At which biaxial strain in the (001) plane does the density of ZrTiO4 (Pmn2_1) reach 2.963 g/cm³, within 0.004 g/cm³? This question is answered by calculations with PET-MAD-S 1.6 in UPET 0.3.1. Only the settings -2, -1, 0, +1 and +2 % can be used in the calculations.

We begin at 0 % and obtain 2.975 g/cm³.

The value obtained so far is too high. Since stretching a crystal usually lowers its density, the next run uses +2 %, which gives 2.953 g/cm³.

A straight line through the last two runs reaches the target at about +1.1 %. The nearest available setting is +1 %, which gives 2.963 g/cm³.

This agrees with the target of 2.963 g/cm³ within the tolerance, which concludes the search after three runs.

All of the runs discussed so far are collected in the following table, in the order of execution.

| strain (%) | density (g/cm³) |
|---|---|
| 0 | 2.975 |
| 2 | 2.953 |
| 1 | 2.963 |